Choosing shear strain between [110] and [001] to set the band gap of InP (zinc blende)

Question: what shear strain between [110] and [001] gives InP (zinc blende) a band gap of 0.53 eV, within 0.01 eV? The runs below use WC as implemented in SIESTA 5.4.2. The settings I can compute are limited to 0, +1.2, +2.4 and +3.6 %.

I start at +1.2 % and obtain 0.59 eV. This is too high. A single run does not tell me the direction, so I add a run at +3.6 % and get 0.50 eV. A straight line through the last two runs reaches the target at about +2.8 %. The nearest available setting is +2.4 %, which gives 0.55 eV. The search ends without a match. Results for +2.4 % and +3.6 %, adjacent settings, fall on either side of 0.53 eV, and both are outside the tolerance. +2.4 % comes closest at 0.55 eV. Interpolating linearly between them, I estimate the target setting at about +2.9 %.